## Screening crystals of space group P3_121 for a target value of the band gap

From 8 crystals of space group P3_121, a crystal is to be identified whose band gap is 4.657 eV, within 0.100 eV. The band gap is obtained one candidate at a time from PBE calculations in GPAW 26.7.0. Prior to the calculations, each crystal structure had been relaxed with LDA.

The mean atomic mass is known for every candidate and is given in the following table.

| candidate | mean atomic mass (u) |
|---|---|
| GaPO4 | 27.4 |
| TaGaO4 | 52.4 |
| TiO2 | 26.6 |
| SiO2 | 20.0 |
| GeO2 | 34.9 |
| HfO2 | 70.2 |
| Te | 127.6 |
| SnO2 | 50.2 |

Among crystals of space group P3_121, the band gap has in earlier results mostly fallen as the mean atomic mass rises, and the search is guided accordingly. The search begins with SiO2. Its band gap is calculated to be 6.043 eV. To lower the result, the search moves to a higher mean atomic mass: TaGaO4, with 52.4 u, gives 4.711 eV. The result matches the target of 4.657 eV within the tolerance, so this crystal is the one looked for, found after two runs.